Using VASP 6.6.1 with r2SCAN, we search for the share of Mg replaced by Cd giving MgO (rock salt) a mean nearest-neighbour distance of 2.10 Å, within 0.01 Å. The available settings are 0, 25, 50, 75 and 100 %, and runs are limited to these.

Starting at 75 %, the calculation yields 2.32 Å. Too high so far. To find the right direction, a second run at 100 % is made, giving 2.36 Å. That step went the wrong way, so the next run is at 50 %, on the other side. It gives 2.27 Å.

The step went the right way but not far enough, so we go on to 25 %. It gives 2.20 Å. Still short of the target, though in the right direction, we continue to 0 % and get 2.10 Å. This lies within the tolerance of the target, so the search ends after five runs.